Search among crystals of space group I4/mcm for a target lattice parameter a

The lattice parameter a of 13 crystals of space group I4/mcm is calculated one candidate at a time, with vdW-DF-C09 in SIESTA, until one reaches 7.8976 Å within 0.1000 Å.

For all candidates the mean atomic mass is known and listed below.

```
candidate  mean atomic mass (u)
KFeF3                     30.39
CdTiO3                    41.65
CaTiO3                    27.19
SrZrO3                    45.37
InTe                     121.21
In2Cu                     97.73
AlInTe2                   99.25
CuAg2                     93.10
Al2Cu                     39.17
SrHfO3                    62.82
TiZnO3                    32.25
KNiF3                     30.96
KCrF3                     29.62
```

For crystals of space group I4/mcm, earlier results link a higher mean atomic mass to a larger lattice parameter a in most cases. The choice follows this rule.

Starting with CaTiO3 gives a lattice parameter a of 5.3402 Å.

The result lies below the target, so InTe is tried next, as its mean atomic mass is higher (121.21 u). It gives 8.3872 Å.

The last two results, joined by a straight line, suggest a mean atomic mass of about 106.10 u. The nearest candidate still available is AlInTe2 at 99.25 u. It gives 8.3522 Å.

The value lies above the target, so In2Cu is chosen for its lower mean atomic mass, 97.73 u. It yields 6.6394 Å.

The four runs ended without a result for 7.8976 Å. No untried candidate has a mean atomic mass between 97.73 u and 99.25 u, the range in which the results and the search rule place the wanted crystal. The closest was AlInTe2, with 8.3522 Å.